### Adjusting strain along [1-100] under uniaxial stress to reach a target volume per atom in YSc2In2N5 (R3m)

At which strain along [1-100] under uniaxial stress does the volume per atom of YSc2In2N5 (R3m) come to 12.77 Å³, to within 0.01 Å³? This question is addressed through PBE calculations carried out in VASP 6.6.1. The runs are restricted to -0.75, 0, +0.75 and +1.5 %, and no other settings are available.

The initial run was made at +0.75 % and produced 12.82 Å³. The value obtained so far is too high. Since stretching a crystal usually gives it more volume, the next run was made at 0 %, which gives 12.77 Å³. The tolerance is met, and the search is accordingly closed.